The strain along [001] under uniaxial stress is sought at which the mean nearest-neighbour distance of Si7Ge3C4 (Cm) comes to 2.025 Å, to within 0.001 Å. Runs use PBE with GPAW 26.7.0. The answer is limited to the computed settings, which are -1.5, 0, +1.5 and +3 %.

The search begins at 0 % with a result of 2.019 Å. The current result is too low, and stretching a crystal usually moves its atoms apart. The search therefore moves to +1.5 %. This gives 2.023 Å.

The change was in the right direction but too small. A run further on, at +3 %, gives 2.028 Å. The target of 2.025 Å lies between the results for +1.5 % and +3 %, which are neighbouring settings, but neither result is within the tolerance. The closest is +1.5 %, with 2.023 Å. A straight line between the two results reaches the target at about +2.1 %.